### Finding the right substitution energy among point defects in crystals that contain titanium

Here the search runs over 8 point defects in crystals that contain titanium: the aim is a substitution energy of −2.000 eV, within 0.200 eV, and each candidate is calculated on its own with PBE in CP2K. Earlier calculations already give the change in volume per atom of each candidate, as the table below shows.

| candidate | crystal structure | defect | change in volume (%) |
|---|---|---|---|
| TiN | NiAs type | O-doped, cell of 36 atoms | 0.1 |
| TiAl4Cu | Cmmm | Fe-doped, cell of 24 atoms | −1.3 |
| HfTiO4 | F-43m | Ag-doped, cell of 24 atoms | 1.6 |
| Sr2TiTaO6 | P4/mmm | Ba-doped, cell of 40 atoms | 0.8 |
| Ti2CuS4 | spinel | In-doped, cell of 28 atoms | 3.3 |
| Sr2ZrTiO6 | I4/m | Cl-doped, cell of 40 atoms | 3.2 |
| SrTiO3 | cubic perovskite | Ba-doped, cell of 40 atoms | 0.9 |
| TiNiSi2 | P4/mmm | Sc-doped, cell of 32 atoms | 1.2 |

Previous results for point defects in crystals that contain titanium suggest a useful rule: where the change in volume per atom is larger, the substitution energy is mostly higher too. The search makes use of this. Beginning with Ba-doped SrTiO3, we obtain a substitution energy of 0.399 eV. To bring the value down, the next choice has a smaller change in volume per atom: Ba-doped Sr2TiTaO6, at 0.8 %, giving 0.241 eV. That is too high, so the next candidate should have a smaller change in volume per atom: O-doped TiN, with 0.1 %. It gives −1.867 eV. With that result, the search has found its crystal, after three runs.